The search concerned AlBN2 (P-6m2): at which pressure would its lattice parameter c be 6.2905 Å, within 0.0300 Å? It was carried out with PBE+D3(BJ) in Quantum ESPRESSO. Only the settings 0, 1.5, 3 and 4.5 GPa were open to calculation.

The first run, at 0 GPa, gave 6.8321 Å. Because pressure usually shortens the lattice parameters, and the value up to this point was too high, 1.5 GPa was taken as the next setting. It yielded 6.5148 Å. The last two runs, joined by a straight line, pointed to about 2.6 GPa. The next run was therefore made at 3 GPa, the nearest setting available, and gave 6.3078 Å. This result met the target of 6.2905 Å within the tolerance, which ended the search after three runs.